Which strain along [1-100] under uniaxial stress gives Nb3VSiC3 (P3m1) a mean nearest-neighbour distance of 2.1956 Å? A result within 0.0010 Å counts as a hit. Runs are made with r2SCAN in VASP. Only a fixed set of settings is available. These are -3, -2, -1 and 0 %.

We begin with 0 %. This gives 2.2258 Å. The last result was too high. The next step follows from the fact that stretching a crystal usually moves its atoms apart. We therefore try -2 %. The run gives 2.2055 Å. Draw a straight line through the last two results. It meets the target near -3.0 %. The closest setting we can use is -3 %, which gives 2.1961 Å. This result matches 2.1956 Å within the tolerance. So the search is complete.